Goal: find the biaxial strain in the (010) plane at which AlNiCu2 (P2/m) has a mean nearest-neighbour distance of 2.529 Å within 0.003 Å, using optB88-vdW calculations in VASP 6.6.1. Sampling is restricted to 0, +1.2, +2.4 and +3.6 %, with nothing in between.

The search begins at +2.4 %, with a result of 2.536 Å. Next is 0 %, chosen because stretching a crystal usually moves its atoms apart and the value so far is too high. It gives 2.511 Å. By a linear estimate, the target lies at about +1.7 %. Running at the nearest setting, +1.2 %, yields 2.523 Å. Between +1.2 % and +2.4 % lies the target, 2.529 Å, but neither of these neighbouring settings comes within the tolerance. +1.2 % gives the closest result, 2.523 Å. Interpolating linearly between the two results gives an estimate of about +1.8 %.